Which of 9 crystals that contain aluminium has a band gap of 0.911 eV, within 0.070 eV? Candidates were calculated one at a time using PBE+D4 in CP2K. The crystal structures had been relaxed with PBE beforehand. Known values of the mean atomic mass for the candidates are tabulated below.

| candidate | structure | mean atomic mass (u) |
|---|---|---|
| AlGa4P5 | Imm2 | 46.07 |
| Al3Ga3SbN5 | P3m1 | 40.16 |
| AlGaIn2O6 | R3 | 42.23 |
| Al3AsP2 | P3m1 | 36.30 |
| LuAl3 | Cu3Au type | 63.98 |
| AlGa5As6 | R3 | 68.76 |
| Al4Ga4As3P5 | Cm | 47.90 |
| AlGa2InP4 | R3m | 50.64 |
| AlGa4In7As12 | P1 | 83.69 |

Previous results for crystals that contain aluminium had shown that a higher mean atomic mass was mostly accompanied by a smaller band gap, and the next pick was based on this. The initial candidate, AlGaIn2O6, yielded a band gap of 1.814 eV. With the result too high, the search moved to a higher mean atomic mass: LuAl3 (63.98 u), which gave 0.000 eV. A straight-line estimate through the two latest results pointed to a mean atomic mass near 53.06 u. Among the candidates left, AlGa2InP4 (50.64 u) was closest. Its result was 0.884 eV. The target of 0.911 eV was met by AlGa2InP4, at 0.884 eV, after three runs.